Screening of crystals of the NiAs type for a given lattice parameter a

From a set of 11 crystals of the NiAs type, a crystal with a lattice parameter a of 2.650 Å, within 0.060 Å, is to be found. For this, SevenNet-l3i5 calculations in SevenNet are carried out on one candidate after another. For all candidates, the mean atomic mass is available beforehand, as listed below.

| candidate | mean atomic mass (u) |
|---|---|
| FeSi | 41.97 |
| MnSe | 66.95 |
| PdTe | 117.01 |
| RhBi | 155.94 |
| NiBi | 133.84 |
| ZrN | 52.62 |
| PdSi | 67.25 |
| NiSb | 90.23 |
| CrN | 33.00 |
| CuBi | 136.26 |
| SiSn | 73.40 |

For crystals of the NiAs type, the lattice parameter a is mostly larger where the mean atomic mass is higher, according to earlier results. This relation informs the selection.

The first candidate is PdTe, with a calculated lattice parameter a of 4.215 Å.

Since the value exceeds the target, the next candidate should have a lower mean atomic mass. The calculation for FeSi, whose mean atomic mass is 41.97 u, gives 2.722 Å.

A linear estimate through the last two points indicates a mean atomic mass of about 38.35 u for the target. The remaining candidate nearest to this is CrN, at 33.00 u, which gives 2.673 Å.

The crystal thus meets the target of 2.650 Å, and the search concludes.